# Candidate selection for a required Young's modulus among crystals with the zinc-blende structure that contain carbon

Which of 8 crystals with the zinc-blende structure that contain carbon has a Young's modulus of 334.1 GPa, within 8.0 GPa? Candidates are calculated one by one, using PET-OMat-S in UPET. Earlier calculations give the following values of volume per atom for the candidates.

```
candidate  volume per atom (Å³)
TiC                       13.28
NbC                       14.37
SnC                       16.41
TaC                       14.13
HfC                       15.96
GeC                       12.19
ZrC                       16.52
SiC                       10.48
```

Past results for crystals with the zinc-blende structure that contain carbon suggest that a larger volume per atom mostly means a lower Young's modulus, and this is used to guide the search.

HfC was calculated first and gives 129.6 GPa. This is below the target, so a crystal with a smaller volume per atom was chosen next: GeC, whose volume per atom is 12.19 Å³. It gives 330.2 GPa. The result lies within tolerance of the target of 334.1 GPa, so the search closes with this crystal.